Here I determine the pressure at which WMoS4 (P-6m2) reaches a lattice parameter a of 3.1494 Å, within 0.0009 Å, by calculation with PBE+D3(BJ) in the unnamed plane-wave code. Only the following settings can be computed: 0, 0.5, 1 and 1.5 GPa.

The first run, at 0 GPa, gives 3.1518 Å.

With the value too high, I use the fact that pressure usually shortens the lattice parameters and pick 1 GPa next. This gives 3.1430 Å.

A straight line through the last two runs reaches the target at about 0.27 GPa. The nearest available setting is 0.5 GPa, which gives 3.1474 Å.

Since 0 GPa and 0.5 GPa are adjacent settings whose results straddle the target of 3.1494 Å, and both fall outside the tolerance, no setting succeeds. I report 0.5 GPa as the closest, with 3.1474 Å, and an interpolated estimate of about 0.27 GPa.